At which biaxial strain in the (0001) plane does the strain normal to the plane of HfSi2GeO8 (P3) come to -0.20 %, within 0.04 %? This is found out here by a series of calculations with PET-OMAD-S, carried out in UPET. For this question, the settings at which runs can be carried out are -1.6, -0.8, +0.8 and +1.6 %, and no others.

To begin with, a calculation is made at -1.6 %. It gives 0.47 %. A value that is too high has been obtained. As a crystal that is stretched in a plane usually gets thinner across it, the next run is made at +0.8 %. This run yields -0.22 %. The required accuracy has been reached, and the search is finished with two runs.